Using rSCAN in VASP, we calculate the band gap of 14 crystals of space group Fm-3m that contain oxygen one by one until a value of 2.5 eV, within 0.1 eV, is found. Values of volume per atom for all candidates, known from earlier calculations, are collected in the table below.

\begin{tabular}{lr}
\hline
candidate & volume per atom (Å³) \\
\hline
Ba2TiSnO6 & 13.376 \\
NaLaZr2O6 & 13.930 \\
Ba2ZrSnO6 & 14.433 \\
Ba2NaBrO6 & 13.637 \\
NaLaTi2O6 & 11.649 \\
ZrSnPb2O6 & 13.932 \\
NaLaHf2O6 & 13.492 \\
Na2NbVO6 & 11.387 \\
Li2NbVO6 & 11.236 \\
NaLaSn2O6 & 13.057 \\
Rb2NbSbO6 & 13.156 \\
BaSrHf2O6 & 14.092 \\
BaSrZr2O6 & 14.535 \\
BaSrTi2O6 & 12.344 \\
\hline
\end{tabular}

For crystals of space group Fm-3m that contain oxygen, earlier results indicate that the band gap is mostly larger where the volume per atom is larger. This trend guides the search. The first candidate is Ba2TiSnO6, with a calculated band gap of 3.3 eV. Since the result exceeds the target, the next candidate has a smaller volume per atom. This is BaSrTi2O6 (12.344 Å³), which gives 2.2 eV. The value is too low. We therefore turn to NaLaSn2O6, whose volume per atom is larger at 13.057 Å³, and obtain 2.5 eV. The search is thus complete after three runs, with this crystal as the result.